The question is at which pressure the maximum zone-centre phonon frequency without LO shift of AlN (wurtzite) reaches 705.3 cm⁻¹, within 2.0 cm⁻¹. Calculations with PBE in the unnamed plane-wave code provide the answer. Only the settings 0, 3, 6, 9 and 12 GPa can be examined, as the runs are restricted to these values.

Starting at 6 GPa, the calculation gives 728.1 cm⁻¹. To learn how the value responds, a second run at 3 GPa follows the first, too high, result. It gives 716.6 cm⁻¹.

From the last two runs, a linear estimate puts the target at roughly 0.1 GPa. The closest setting that can be used is 0 GPa, where the value is 704.8 cm⁻¹. This is close enough to the target of 705.3 cm⁻¹, and the search ended after three runs.